Using r2SCAN+rVV10 in the unnamed code, we will calculate the mean nearest-neighbour distance of 12 crystals that contain sulfur one by one until we find one at 2.344 Å, allowing a deviation of 0.020 Å. The following table shows the mean atomic mass of each candidate, known in advance.

| candidate | structure | mean atomic mass (u) |
|---|---|---|
| W4Te3Se3S2 | P3m1 | 118.27 |
| Fe2SeS | P-6m2 | 55.68 |
| NbMoS4 | C2/m | 52.85 |
| Cr2SiGeS6 | R3 | 39.71 |
| PdSiS3 | C2/m | 46.14 |
| WS2 | R3m | 82.65 |
| PtSnS4 | P2/m | 73.67 |
| Zn6SeS5 | C2/m | 52.63 |
| CdS | rock salt | 72.23 |
| BeSO4 | F-43m | 17.51 |
| Zn6Se5S | C2/m | 68.27 |
| ZrHf2Se5S | P3m1 | 97.24 |

For crystals that contain sulfur, earlier results show a common pattern: when the mean atomic mass is higher, the mean nearest-neighbour distance is mostly larger as well. Let's use that to pick candidates.

1. As a first try, Cr2SiGeS6 gives 2.239 Å.
2. That falls short, so the next candidate is PdSiS3, with a higher mean atomic mass of 46.14 u. Its result is 2.179 Å.
3. Contrary to expectation, PdSiS3 moved the result away from the target. The mean atomic mass alone does not decide the outcome, and the search goes on. Because the result is too low, we choose Fe2SeS, whose mean atomic mass of 55.68 u is higher. Its result is 2.335 Å.

That value is close enough to the target of 2.344 Å, and this crystal is the one the search was after. It took three runs.